**Effective hole mass across crystals that contain selenium: finding a suitable candidate**

Among 12 crystals that contain selenium, we want the one whose effective hole mass lies within 0.02 mₑ of 0.49 mₑ. We calculate the effective hole mass for one candidate at a time with PBE, using GPAW 26.7.0 with local orbitals. The table below lists the minimum direct gap of each candidate, taken from earlier calculations.

| candidate | structure | minimum direct gap (eV) |
|---|---|---|
| Mg5Te3Se2 | Cm | 1.942 |
| Zn2TeSe | P3m1 | 0.479 |
| Mg5Cd5Se8S2 | Cm | 1.205 |
| AlAgSeS | Cc | 1.442 |
| Zn4Te2SeS | P3m1 | 0.408 |
| Cd7Te4Se2S | Cm | 0.389 |
| Mg2Cd2Te3Se | Amm2 | 1.087 |
| Pb4Te3Se | P3m1 | 1.060 |
| In2Sb2Te5Se | Cm | 0.530 |
| CdPbSeS | Cm | 1.571 |
| Zn5Cd5Se8S2 | Cm | 0.654 |
| MgZn5Cd2Se8 | P3m1 | 0.872 |

Among crystals that contain selenium, a larger minimum direct gap has mostly gone with a larger effective hole mass in earlier results, and this guides which candidate to try next.

Run 1: Zn5Cd5Se8S2, giving 0.25 mₑ.

Too low. We move to a crystal with a larger minimum direct gap, namely AlAgSeS (1.442 eV), which gives 0.50 mₑ.

That result is within the tolerance, so this crystal is the one sought.